On locating a prescribed transverse speed of sound among crystals of space group Cmmm that contain platinum

The aim is to identify, among 12 crystals of space group Cmmm that contain platinum, one with a transverse speed of sound of 2.044 km/s within 0.030 km/s. The candidates are calculated one after the other with EAM in LAMMPS.

For all candidates the mean atomic mass is known in advance. The values are given in the following table.

```
candidate    mean atomic mass (u)
Ni2PdPt                       105
Fe2Ni9Pt                       70
Fe2Ni2PdPt3                   115
Fe2NiPt                        91
Fe9Pd2Pt                       76
Fe2CoPt                        91
CoNi2Pt                        93
Fe2PdPt                       103
Fe2CoNi2Pt3                   109
NiCu9Pt2                       85
Co2PdPt                       105
Fe2Co3Pt                       81
```

For crystals of space group Cmmm that contain platinum, a higher mean atomic mass has mostly been found to go with a lower transverse speed of sound in earlier results, and the choice of the next candidate is guided accordingly.

A value of 2.180 km/s results for NiCu9Pt2, the first candidate.

This result is too high, so a crystal with a higher mean atomic mass is taken next: CoNi2Pt, with a mean atomic mass of 93 u. It gives 2.183 km/s.

The result obtained for CoNi2Pt does not follow the expected trend and moves away from the target. Hence the mean atomic mass is not all that counts, and additional candidates are calculated. To lower the result, a crystal with a higher mean atomic mass is required, and Ni2PdPt, with 105 u, is selected. It gives 2.029 km/s.

The target of 2.044 km/s is met within the tolerance, and the search among the crystals ends here.